Which shear strain between [010] and [100] gives Cu3Sn (Pmmn) a mean nearest-neighbour distance of 2.603 Å, within 0.001 Å? This is determined with PBEsol in GPAW. No settings other than 0, +1.5, +3 and +4.5 % are available for runs.

At +4.5 % the result is 2.590 Å. Because the first run, at the end of the range, already came out too low, the search moves to the remaining side and continues with +3 %: 2.599 Å. Right direction, too short a step. The next run, at +1.5 %, gives 2.603 Å. This meets the target within the tolerance. The search ends after three runs.

For reference, the complete sequence of runs is tabulated below.

```
strain (%)  mean nearest-neighbour distance (Å)
4.5                                       2.590
3                                         2.599
1.5                                       2.603
```